The question is which of 11 crystals of three elements has a volume per atom of 13.70 Å³, within 0.50 Å³. I calculated the volume per atom with PBEsol in VASP, one candidate at a time. The mean atomic mass is already known for every candidate:

| candidate | mean atomic mass (u) |
|---|---|
| Ti3Nb2Al3 (P6_3/mcm) | 51.29 |
| MgCoO2 (P3m1) | 28.81 |
| LiIO4 (I4_1/a) | 32.97 |
| GaAgSe2 (Ama2) | 83.88 |
| Ni3Sn2Sb2 (C2/m) | 93.86 |
| CoHgO2 (R3m) | 72.88 |
| ZrSeS (Imma) | 67.42 |
| CoW2Mo (Heusler) | 130.64 |
| BAsC2 (Pmm2) | 27.44 |
| Hg2Re2O7 (Fd-3m) | 80.51 |
| Al2NiRh (P4/mmm) | 53.89 |

Among crystals of three elements, the earlier data show mean atomic mass and volume per atom mostly rising together: a higher mean atomic mass usually means a larger volume per atom. The choice of candidates follows that. The first candidate is Al2NiRh, and its volume per atom comes out at 12.48 Å³. That's below the target. Next is CoHgO2, whose mean atomic mass is higher at 72.88 u, and it gives 13.57 Å³. This crystal fits 13.70 Å³, which means the search is over after two runs.